# A numerical search through crystals that contain indium for a wanted band gap

I want to find, among 10 crystals that contain indium, one with a band gap of 0.4 eV, within 0.1 eV. I compute the candidates one after another with LDA+SOC in GPAW 26.7.0. The crystal structures were relaxed beforehand with PBE+D3(BJ). The mean atomic mass is already known for each candidate:

| candidate | structure | mean atomic mass (u) |
|---|---|---|
| In4Te2SeS | P3m1 | 103.19 |
| In2Te3 | P-3m1 | 122.49 |
| GaInSe2 | P-6m2 | 85.62 |
| InSbTe2Se | R3m | 114.15 |
| LaInTe3 | P3m1 | 127.31 |
| Ga3InSe3S | P3m1 | 74.12 |
| GaInS2 | P-6m2 | 62.17 |
| Ga3InSe2S2 | P3m1 | 68.26 |
| In2Se3 | P-3m1 | 93.31 |
| GaInSe2 | P6_3mc | 85.62 |

Earlier results for crystals that contain indium show that those with a higher mean atomic mass mostly have a smaller band gap. I use this to guide the choice of the next candidate. I begin with GaInS2 and obtain a band gap of 0.8 eV. Too high. The next candidate has a higher mean atomic mass: In2Se3 (93.31 u). The result is 0.0 eV. Linear estimate from the last two results: the target at a mean atomic mass near 77.74 u. The closest remaining candidate is Ga3InSe3S, with 74.12 u, and it yields 0.5 eV. The result is close enough to 0.4 eV, so this crystal is my answer.